Share of As replaced by P and the lattice parameter c of Al5GaAs6 (Pmm2)

At which share of As replaced by P does the lattice parameter c of Al5GaAs6 (Pmm2) come to 5.59 Å, within 0.01 Å? The question is addressed by calculations with LDA, carried out in CP2K. Runs can be carried out at 0, 16.7, 50, 83.3 and 100 %, and at no other settings.

At 100 %, the initial calculation yields 5.42 Å.

Because the opening run at the extreme end of the range already produced a value below the target, the search could move in one direction only. At 83.3 % the result was 5.45 Å.

Drawing a straight line through the two most recent results puts the target near 5 %. The closest setting that can be used, 0 %, yields 5.62 Å.

According to a linear estimate from the last two runs, the target lies at about 15 %. A run at the nearest available setting, 16.7 %, gives 5.59 Å.

The result is close enough to the target value of 5.59 Å, so the search ends after four runs.